# Tuning the in-plane stress of CuAu5Sn6 (P-3m1) through the biaxial strain in the (0001) plane

To find the biaxial strain in the (0001) plane at which CuAu5Sn6 (P-3m1) attains an in-plane stress of -2.783 GPa, within 0.300 GPa, we performed a series of r2SCAN calculations with the unnamed code. Since runs are possible only at -1.6, -0.8, +0.8 and +1.6 %, the answer is restricted to these values.

Starting at -0.8 %, we obtain -1.342 GPa.

It is known that more stretching needs more tensile stress. As the current result was too high, this pointed to -1.6 % as the next setting, and the run there gave -2.694 GPa.

The result is thus within the tolerance, and the search concluded after two runs in total.